Goal: find among 12 crystals of space group C2/m that contain carbon a crystal whose density is 8.187 g/cm³, within 0.300 g/cm³. Each candidate was calculated separately with MACE-MPA-0 in MACE 0.3.16. For each candidate, the mean atomic mass was known beforehand:

| candidate | mean atomic mass (u) |
|---|---|
| TiTa3C4 | 79.85 |
| Zr3MoC4 | 52.21 |
| Mg2ZnC3N6 | 19.51 |
| TaNb4C5 | 61.26 |
| Mo6C5 | 57.80 |
| HfTa3C4 | 96.17 |
| Si3CO8 | 18.69 |
| TaNb2CN2 | 67.80 |
| LaCO | 55.64 |
| Ta2Nb5C7 | 65.04 |
| Ta2V2CN3 | 64.73 |
| ZrTa3C4 | 85.26 |

Earlier results for crystals of space group C2/m that contain carbon showed that those with a higher mean atomic mass mostly have a higher density. This guided the choice of candidates. For TiTa3C4, the first candidate, the result was 12.144 g/cm³. This was too high, so a crystal with a lower mean atomic mass came next: Zr3MoC4, whose mean atomic mass is 52.21 u. It gave 7.036 g/cm³. From a linear estimate through the last two results, the target lay near a mean atomic mass of 58.44 u. Of the candidates left, Mo6C5 came closest with 57.80 u. It gave 8.386 g/cm³. That matched the target of 8.187 g/cm³, and no further crystals were checked.